## A search among point defects in crystals that contain tellurium for a given defect formation energy

The aim of this search is to find which of 13 point defects in crystals that contain tellurium has a defect formation energy of 2.3 eV, within 0.1 eV. The defect formation energy is calculated for one candidate at a time with PET-MAD-S 1.6+D3(BJ) in UPET 0.3.1.

For each candidate, the outward shift of the neighbours has been determined in earlier calculations. These values are as follows.

| candidate | crystal structure | defect | mean outward shift of neighbours (Å) |
|---|---|---|---|
| Sb4Te5S | P1 | S-on-Te antisite (site 4 of 5), cell of 30 atoms | -0.08 |
| CuAgHgGeTe4 | I-4 | Ge-on-Ag antisite, cell of 32 atoms | 0.11 |
| Zn5CdTe6 | Cm | Te vacancy (site 5 of 6), cell of 23 atoms | -0.16 |
| Bi2Sb2Te3Se3 | R3m | Te-on-Bi antisite (next to 3 Se and 3 Te), cell of 30 atoms | -0.04 |
| Bi3SbTe6 | – | Te vacancy (site 4 of 6), sheet, cell of 19 atoms | -0.16 |
| ZnHg4Te5 | R3m | Te vacancy (site 4 of 5), cell of 29 atoms | -0.14 |
| WTeSe | P6_3mc | Te-on-Se antisite, cell of 24 atoms | 0.07 |
| Zn2TeSe | P3m1 | Te vacancy, cell of 35 atoms | -0.39 |
| MgZn6Te7 | R3m | Zn vacancy (site 5 of 6), cell of 41 atoms | -0.15 |
| Ga2TeSe | P3m1 | Ga vacancy (site 5 of 8), cell of 47 atoms | -0.68 |
| InSb3Te3Se3 | P1 | Se-on-Sb antisite (site 3 of 3), cell of 30 atoms | 0.15 |
| GaCuTe2 | I-42d | Cu vacancy, cell of 31 atoms | -0.12 |
| WTeS | P-3m1 | Te vacancy, −2.25% biaxial strain in the (0001) plane, cell of 23 atoms | -0.04 |

Among point defects in crystals that contain tellurium, earlier results indicate that a larger outward shift of the neighbours mostly goes with a lower defect formation energy. The selection of candidates is guided accordingly.

The search started from the Te vacancy in Zn5CdTe6, for which the calculated defect formation energy is 3.2 eV. The result lies above the target. Accordingly, the Te-on-Se antisite in WTeSe was selected, whose outward shift of the neighbours of 0.07 Å is larger. Its calculation yielded 0.8 eV. A straight line through the last two results places the target at an outward shift of the neighbours of about -0.07 Å. Of the remaining candidates, the S-on-Te antisite in Sb4Te5S comes nearest, at -0.08 Å, and it gave -0.1 eV. Against expectation, the value for the S-on-Te antisite in Sb4Te5S lies further from the target, so the outward shift of the neighbours cannot account for everything. The search is continued nonetheless. Because the result is too low, a candidate with a smaller outward shift of the neighbours followed, namely the Zn vacancy in MgZn6Te7 with -0.15 Å. The calculated value is 2.5 eV. A linear estimate from the last two results suggests an outward shift of the neighbours of roughly -0.14 Å. The closest remaining candidate is the Te vacancy in ZnHg4Te5, with -0.14 Å, whose calculation yielded 2.2 eV. The result matches the target of 2.3 eV, so this is the crystal that was looked for.